**Search for a band gap target among crystals that contain selenium**

Problem: which of 10 crystals that contain selenium has a band gap of 1.543 eV within 0.030 eV? The band gap is calculated one candidate at a time with HSE06@PBE in GPAW. Crystal structures were relaxed beforehand with PBE+D3(BJ).

The following table gives the known mean atomic mass of all candidates.

| candidate | mean atomic mass (u) |
|---|---|
| Bi4Se5S (Pm) | 126.3 |
| Sn2Se3S (Pm) | 84.4 |
| HfSe2 (P6_3mc) | 112.1 |
| ZnSe (wurtzite) | 72.2 |
| Zr5SeS9 (P3m1) | 54.9 |
| WTeSe (C2/m) | 130.1 |
| Al4Se3S3 (P2/m) | 44.1 |
| In2Se3 (Pnma) | 93.3 |
| Mo2Se3S (Cm) | 76.8 |
| Al2In4Se3S3 (Cm) | 70.5 |

Earlier results for crystals that contain selenium show that those with a higher mean atomic mass mostly have a smaller band gap. This guides the choice of the next candidate. The first run, on ZnSe, yields 2.370 eV. The value is above the target, which calls for a higher mean atomic mass. Bi4Se5S, at 126.3 u, gives 0.683 eV. A straight line through the last two results puts the target at a mean atomic mass of about 98.7 u. Of the crystals left, In2Se3 comes nearest, with 93.3 u, and gives 1.546 eV. With this result the crystal matches the target of 1.543 eV within the tolerance, and the search stops.